# Finding a crystal with a set mean nearest-neighbour distance among crystals of space group R3m

Goal: find among 10 crystals of space group R3m a crystal whose mean nearest-neighbour distance is 2.7304 Å, within 0.0300 Å. Each candidate was calculated separately with PBEsol in SIESTA 5.4.2.

The mean atomic mass was already known for every candidate and is listed below.

```
candidate   mean atomic mass (u)
GaIn3N4                     58.8
SiC                         20.0
Li4GaAu2Pb                  87.3
Si8GeC                      30.9
ScNbCo2Sn2                  82.2
Cd4HgS5                     81.1
Ga3In4As6P                  82.1
ZrNbCN                      52.5
BiSbSe3                    113.5
Nb2Si3C5                    33.0
```

The choice followed earlier results for crystals of space group R3m, in which a higher mean atomic mass was mostly accompanied by a larger mean nearest-neighbour distance.

The first candidate was SiC, and its mean nearest-neighbour distance came out as 1.8938 Å. Since the result was too low, we chose ScNbCo2Sn2, with a higher mean atomic mass (82.2 u). Its result was 2.5631 Å. From a linear estimate through the last two results, the target lay near a mean atomic mass of 97.7 u. Of the candidates left, Li4GaAu2Pb came closest with 87.3 u. It gave 2.6677 Å. The result fell short of the target, so we went to BiSbSe3, whose mean atomic mass of 113.5 u is higher. It gave 2.8924 Å. Between 87.3 u and 113.5 u was where the mean atomic mass of the wanted crystal should have been, according to the search rule and the results collected. When the search ended, no candidate left untried had a mean atomic mass in that range. The result nearest to it came from Li4GaAu2Pb, at 2.6677 Å.